Search for the biaxial strain in the (0001) plane at which VReMo2S8 (P-6m2) reaches a given strain normal to the plane

The search looks for the biaxial strain in the (0001) plane that brings the strain normal to the plane of VReMo2S8 (P-6m2) to 0.4 % within 0.1 %, using PBE+D3(BJ) calculations in the unnamed code. Runs are possible only at -2, -1, +1 and +2 %.

The search starts at +1 % with a result of -0.4 %. The current value is too low. Since a crystal that is stretched in a plane usually gets thinner across it, the next run uses -1 %, which gives 0.5 %. The tolerance is met, which completes the search after two runs.